We have been determining, by calculation with G0W0@LDA in ABINIT 10.8.3, which biaxial strain in the (0001) plane gives MgH2O2 (P-3m1) a band gap of 7.387 eV to within 0.020 eV. All calculations start from structures that had previously been relaxed with PBE+D3(BJ). Our runs are restricted to 0, +1, +2 and +3 %, which means any answer must come from among these points.

The first run, at 0 %, gave 7.608 eV.

After the first run, made at an extreme of the range, came out too high, the direction of the search was fixed, and the following run at +2 % produced 7.400 eV.

Since this is within the tolerance, the search was complete.